The aim is to find the thickness of a film with (0001) faces that brings the electron affinity of AlGaO3 (R-3) to 3.14 eV, to within 0.01 eV. Calculations use PBE+D3 in GPAW. Geometries were relaxed with PBE before the runs reported here. We can run at 4.5, 8.9, 13.4 and 17.9 Å only.

First, at 4.5 Å: 3.24 eV. Starting from an extreme setting left just one direction open once the first value proved too high. Next in line is 13.4 Å, which yields 3.14 eV. This lies within the tolerance of the target, so the search ends after two runs.